Calculations with PBE in the unnamed plane-wave code determine the volume per atom of 10 crystals of space group R-3m, one at a time, until one comes to 11.68 Å³, within 0.80 Å³. The mean atomic mass is already known for each candidate:

```
candidate,mean atomic mass (u)
Mo,95.95
W2Se,148.88
Ag2Ir,135.99
MgSn2N2,57.95
Zn3O2,45.63
LaTaTl3,186.60
Y2As,84.24
AlNi3,50.77
HfWSi3,89.32
Tl,204.38
```

Earlier results for crystals of space group R-3m show that those with a higher mean atomic mass mostly have a larger volume per atom. This trend guided the choice of candidates.

Ag2Ir comes first and gives a volume per atom of 16.34 Å³. With the value too high, the next candidate is Mo, with a lower mean atomic mass (95.95 u). It yields 16.46 Å³. Mo goes against the rule of thumb and moves away from the target. Other factors than the mean atomic mass play a part, and the search goes on. With the value too high, the next candidate is MgSn2N2, with a lower mean atomic mass (57.95 u). It yields 18.12 Å³. Contrary to the rule, MgSn2N2 leads away from the target. The mean atomic mass alone does not decide the outcome, and the search continues. Since the value is above the target, Zn3O2 is chosen for its lower mean atomic mass of 45.63 u. Its result is 11.44 Å³. The crystal matches the target of 11.68 Å³. The search ends after four runs.